Objective: find the pressure at which the band gap of MgZnGeSnO6 (R3) reaches 2.50 eV within 0.01 eV. Each run is a PBEsol calculation in GPAW 26.7.0. Runs are available only at the following settings: 0, 2, 4 and 6 GPa.

The initial calculation at 0 GPa yields 2.33 eV.

First run: boundary setting, value too low. Consequently only one direction is open. The next run, with 2 GPa, returns 2.39 eV.

A straight line through the last two runs reaches the target at about 5.7 GPa. The nearest available setting is 6 GPa, which gives 2.51 eV.

The search is terminated: the tolerance is satisfied after three runs.